Screening of crystals with the half-Heusler structure for a chosen minimum optical phonon frequency

Goal: a minimum optical phonon frequency of 241.75 cm⁻¹ (tolerance 6.00 cm⁻¹) among 13 crystals with the half-Heusler structure. Method: SevenNet-l3i5 in SevenNet, one candidate per run. The volume per atom of each candidate is known from earlier calculations and is listed below.

| candidate | volume per atom (Å³) |
|---|---|
| MnPtSb | 20.2 |
| ScNiBi | 20.4 |
| MnPtSi | 17.0 |
| RbLiSe | 33.4 |
| AlCoRu | 15.5 |
| AlCoCu | 14.2 |
| TaFeSb | 17.6 |
| MnNiSb | 17.1 |
| VCoSi | 13.5 |
| TiNiGe | 14.8 |
| MnCoSe | 14.9 |
| MnPdSb | 20.3 |
| TiNiSi | 14.3 |

Earlier results for crystals with the half-Heusler structure show that those with a larger volume per atom mostly have a lower minimum optical phonon frequency. I use this to guide the choice.

1. Starting candidate: MnPtSb, result 114.45 cm⁻¹.
2. To bring the value up, I picked VCoSi, with a smaller volume per atom (13.5 Å³), and got 255.49 cm⁻¹.
3. The two latest results, joined by a straight line, point to a volume per atom of roughly 14.2 Å³. I chose AlCoCu, whose volume per atom of 14.2 Å³ is closest, and got 244.89 cm⁻¹.

The calculation for AlCoCu gave 244.89 cm⁻¹, which meets the target of 241.75 cm⁻¹. The search took three runs.